Here we search among crystals. There are 14 crystals of space group I4mm that contain molybdenum to choose from. We want a mean nearest-neighbour distance of 2.508 Å (within 0.020 Å). Each calculation uses the unnamed code with r2SCAN and covers one candidate.

Each candidate's mean atomic mass is known in advance. The table gives it:

| candidate | mean atomic mass (u) |
|---|---|
| Al6CuIrMo | 57 |
| MoSiGe | 66 |
| Al6CuRuMo | 47 |
| Al2CuMo2 | 62 |
| NbMo2CN2 | 54 |
| MoSiC | 45 |
| BaSrMoO4 | 55 |
| CuAg2Mo2 | 94 |
| NbVMo | 80 |
| TiNbMo | 79 |
| HfMoO5 | 51 |
| Al6CoCuMo | 42 |
| Ti2MoCN2 | 39 |
| CuRh2Mo2 | 92 |

In earlier results for crystals of space group I4mm that contain molybdenum, mean atomic mass and mean nearest-neighbour distance mostly rise together. So we pick candidates by their mean atomic mass.

First up: Ti2MoCN2. We get a mean nearest-neighbour distance of 2.092 Å. Since the value is too low, a crystal with a higher mean atomic mass is chosen next. This is MoSiGe, with 66 u, and it gives 2.615 Å. A linear estimate from the last two results points to a mean atomic mass near 60 u. The closest remaining candidate is Al2CuMo2, with 62 u. Its result is 2.648 Å. This is a setback. Al2CuMo2 took us away from the target, against the rule of thumb. The mean atomic mass alone does not decide the result. We go on. Since the value exceeds the target, the next candidate should have a lower mean atomic mass. This is BaSrMoO4, at 55 u, which yields 2.181 Å. Draw a straight line through the last two results. It puts the target at a mean atomic mass of about 60 u. Of the candidates left, Al6CuIrMo comes nearest, at 57 u. It gives 2.520 Å. This crystal meets the target, 2.508 Å, and we stop after five runs.